**Biaxial strain in the (0001) plane as a control parameter for the band gap of Ga4In4Se7S (P3m1)**

Calculations at the r2SCAN+D3(BJ) level with VASP 6.6.1 were used to find the biaxial strain in the (0001) plane for which the band gap of Ga4In4Se7S (P3m1) equals 1.22 eV to within 0.03 eV. No runs are possible at settings other than -1.5, -0.75, 0, +0.75 and +1.5 %.

A first run at 0 % gave 0.95 eV. The value was too low. To establish the direction of the change, a further run was carried out at +0.75 %, which gave 0.82 eV.

The target is reached at about -1.56 % according to a straight line through the last two results. At -1.5 %, the closest available setting, 1.24 eV was found. This result agrees with the target within the tolerance, so that no further runs were required.